## Net spin moment per atom of films that contain iron: locating a target value

Which of the 11 films that contain iron has a net spin moment per atom of 1.52 μB, within 0.06 μB, is found by calculating candidates in turn with r2SCAN in VASP. The geometries come from an earlier relaxation with PBE. From earlier calculations, the density of states near the Fermi level of every candidate is known. The values are:

| candidate | crystal structure | film | DOS within 0.2 eV of the Fermi level (states/eV per atom) |
|---|---|---|---|
| Fe3Ni2(110) | I4/mmm | 7.1 Å | 0.986 |
| Fe2As(100) | P4/nmm | 3.7 Å | 0.750 |
| Mn3Al5Fe2Ge5(100) | – | 10 Å, Fe at the surface | 0.415 |
| Fe2Ni3(100) | – | 7 Å, Ni at the surface | 0.950 |
| MnFe2Co(110) | P4mm | 6.0 Å | 0.808 |
| Li3Al2Fe3(110) | – | 8 Å, Li at the surface | 0.449 |
| Fe3Co2Pt(110) | P4/mmm | 7.8 Å | 0.609 |
| FeNi2Pt(110) | Pmmm | 6.4 Å | 0.827 |
| Fe3Pt(111) | Cu3Au type | 8.6 Å | 1.164 |
| NaFeAs(100) | – | 8 Å, As at the surface | 0.544 |
| FeRu2Si(110) | Heusler | 6.3 Å | 0.706 |

In earlier results for films that contain iron, the density of states near the Fermi level and the net spin moment per atom mostly rise together: a higher density of states near the Fermi level, a larger net spin moment per atom. This trend guides the search among the candidates.

We start with MnFe2Co(110). The result is 2.74 μB. Since the value exceeds the target, we move to a lower density of states near the Fermi level and take Mn3Al5Fe2Ge5(100), whose density of states near the Fermi level is 0.415 states/eV per atom. The result is 0.80 μB. The linear estimate from the last two results is a density of states near the Fermi level of about 0.561 states/eV per atom. The closest remaining candidate is NaFeAs(100), at 0.544 states/eV per atom, which gives 0.84 μB. To raise the result, Fe2As(100) is taken next, with a higher density of states near the Fermi level of 0.750 states/eV per atom. It gives 1.96 μB. From the last two results, a straight line places the target near a density of states near the Fermi level of 0.669 states/eV per atom. Nearest among those left: FeRu2Si(110) (0.706 states/eV per atom). Result: 1.06 μB. After five runs, the search stops here. The rule and the results so far place the density of states near the Fermi level of the wanted crystal between 0.706 states/eV per atom and 0.750 states/eV per atom. No untried candidate has a density of states near the Fermi level in that range. The closest value came from Fe2As(100), with 1.96 μB.